Target minimum optical phonon frequency among crystals of the Cu3Au type

Which of 8 crystals of the Cu3Au type has a minimum optical phonon frequency of 123.04 cm⁻¹, within 3.00 cm⁻¹? The minimum optical phonon frequency is calculated with AM05 in VASP 6.6.1, one candidate at a time.

Previously calculated values of mean nearest-neighbour distance are as follows.

| candidate | mean nearest-neighbour distance (Å) |
|---|---|
| InIr3 | 2.78 |
| Ir3Pb | 2.82 |
| ZrNi3 | 2.61 |
| Al3Co | 2.66 |
| LaPd3 | 2.93 |
| Co3Pt | 2.54 |
| AlIr3 | 2.70 |
| GaIr3 | 2.71 |

As a guide, earlier data on crystals of the Cu3Au type show that the minimum optical phonon frequency is mostly lower for those whose mean nearest-neighbour distance is larger.

The search starts with GaIr3, which gives 87.39 cm⁻¹.

With the result too low, the search turns to a smaller mean nearest-neighbour distance. Co3Pt, with 2.54 Å, gives 124.07 cm⁻¹.

This crystal therefore meets the criterion, and the search stops after two runs.